Which strain along [110] under uniaxial stress gives Sr2TiFeO6 (Fm-3m) a density of 5.29 g/cm³, within 0.01 g/cm³? Calculations with r2SCAN in VASP will tell us. The runs available to us cover -1.5, 0, +1.5 and +3 %, and nothing in between.

We start at 0 % and get 5.48 g/cm³. We are too high at this point. The physics helps here: stretching a crystal usually lowers its density. So we move to +1.5 %, and that gives 5.44 g/cm³. The last step helped, but only partly, so we push on to +3 % and get 5.29 g/cm³. That is within the tolerance, so we stop.

All the runs just described are collected below, in the order they were carried out.

| strain (%) | density (g/cm³) |
|---|---|
| 0 | 5.48 |
| 1.5 | 5.44 |
| 3 | 5.29 |